The aim here is to find at which strain along [010] under uniaxial stress the volume per atom of Ni2PdPtSi4 (Pm) comes to 13.544 Å³, within 0.006 Å³. I answer this with PBEsol calculations in CP2K 2026.2. Calculations can be carried out only at the following settings: 0, +1.5, +3 and +4.5 %.

The initial calculation at +4.5 % resulted in 13.590 Å³. Given that stretching a crystal usually gives it more volume, and that the value so far was too high, the appropriate next setting was +3 %. At this setting I found 13.544 Å³. With this value inside the tolerance, I stopped the search after two runs in total.